### A screen of crystals of space group P-3m1 for a given transverse speed of sound

Target: a transverse speed of sound of 3.149 km/s ± 0.080 km/s, sought among 10 crystals of space group P-3m1. Each candidate is a separate MACE-MPA-0 calculation in MACE.

Values of mean nearest-neighbour distance from earlier calculations are listed for every candidate below.

```
candidate     mean nearest-neighbour distance (Å)
LiMg2Ag3                                     2.83
ZrNb2CN2                                     2.25
ScNiAu2O4                                    2.04
CoAg                                         2.57
LaIn2BiO6                                    2.20
Ta2NbC3                                      2.23
Y2PTe2O                                      2.66
Al3Co                                        2.52
Fe3Co4Ni2Si3                                 2.42
Ti2CrN3                                      2.08
```

Earlier work on crystals of space group P-3m1 suggests that their mean nearest-neighbour distances and transverse speeds of sound mostly move in opposite directions, a larger mean nearest-neighbour distance going with a lower transverse speed of sound. That guided the selection here.

Ta2NbC3 is calculated first and gives 4.109 km/s.

The value is above the target, so Al3Co is chosen for its larger mean nearest-neighbour distance of 2.52 Å. Its result is 3.110 km/s.

This crystal is therefore the one sought, and the search ends here.